A band gap of 2.359 eV, within 0.100 eV, is sought among 12 crystals of three elements, calculating the candidates one by one with PBEsol+D3 in GPAW 26.7.0. Before these calculations, the structures were relaxed with r2SCAN. Already known for each candidate is the mean atomic mass, listed as follows.

```
candidate  structure  mean atomic mass (u)
GaAlN2            Cm                 31.18
In4SbAs3       P-43m                100.73
Zn5CuO6         P3m1                 40.54
B2SbAs           R3m                 54.58
K6ZnSe4       P6_3mc                 55.99
ZnSnO3           R32                 46.42
K2SnCl6        Fm-3m                 45.51
CsAuI3        I4/mmm                142.12
Na2Si2O5        Ccc2                 20.24
BiSbTe3         C2/m                142.71
ZnBeS2           R3m                 34.63
Sr2CuO4       I4/mmm                 43.25
```

For crystals of three elements, earlier results show that a higher mean atomic mass mostly goes with a smaller band gap, and this guides the choice.

Starting with In4SbAs3, the result is 0.000 eV.

This result is too low, so a crystal with a lower mean atomic mass is taken next: GaAlN2, with a mean atomic mass of 31.18 u. It gives 2.977 eV.

Drawn through the last two results, a straight line meets the target at a mean atomic mass of about 45.62 u. Nearest among those left is K2SnCl6, at 45.51 u. It yields 2.389 eV.

The crystal sought is thus found, its value meeting the target of 2.359 eV within the tolerance.